**Finding the biaxial strain in the (0001) plane that gives AlIn6Sb3As4 (R3m) a chosen strain normal to the plane**

Aim of this experiment: find the biaxial strain in the (0001) plane that brings the strain normal to the plane of AlIn6Sb3As4 (R3m) to 1.09 % (tolerance 0.10 %). Method: PBE, as implemented in VASP. In this protocol, the allowed settings are fixed to -2, -1, +1 and +2 %. Intermediate settings cannot be run.

The first run, at +1 %, gives −0.55 %. Known from physics: a crystal that is stretched in a plane usually gets thinner across it. With the current value too low, the search moves to −2 % and obtains 1.16 %. This lies within the tolerance around the target of 1.09 %, so the search ends after two runs.